The aim is to find the thickness of a film with (010) faces that gives VW3 (Cmmm) a density of states near the Fermi level of 0.70 states/eV per atom, within 0.02 states/eV per atom. This is worked out with a series of calculations using r2SCAN+SOC in the unnamed code. The atomic positions and cell shapes come from an earlier relaxation with r2SCAN. The possible settings are 4.4, 6.7, 8.9 and 11.1 Å. Runs at other values are not an option.

The first run, at 8.9 Å, gives 0.75 states/eV per atom. That lies above the target. To see which way to go, a second run is made at 4.4 Å, and it gives 1.18 states/eV per atom. Moving that way took the value away from the target. On the other side, at 11.1 Å, the run gives 0.70 states/eV per atom. This is close enough to the target of 0.70 states/eV per atom, and the search stops.